The question addressed here is which of 12 crystals of space group P-6m2 that contain sulfur has a density of 5.282 g/cm³, within 0.100 g/cm³. The density is calculated for one candidate at a time with MACE-MPA-0 in MACE.

Each candidate's mean atomic mass has been determined previously and is shown below.

```
candidate  mean atomic mass (u)
La2Se2S                    93.6
Ca2SeS                     47.8
Nb2SeS                     74.2
SrLa3As3S                  95.1
MnCoSeS                    56.2
Ti4TeS3                    51.9
Fe3GeS4O                   42.7
La2ZrS2N2                  65.9
NaLiS2                     23.5
Al4AsPS3                   34.4
ZnBeS2                     34.6
BaSrSn2S6                  65.5
```

For crystals of space group P-6m2 that contain sulfur, the mean atomic mass and the density have been found to rise together in most cases, which informs the selection of the next candidate.

The first calculation concerns Al4AsPS3 and yields a density of 2.914 g/cm³.

As the result is too low, La2ZrS2N2 is chosen next, its mean atomic mass of 65.9 u being higher. It produces 5.294 g/cm³.

This crystal is therefore the one sought, and the search concludes.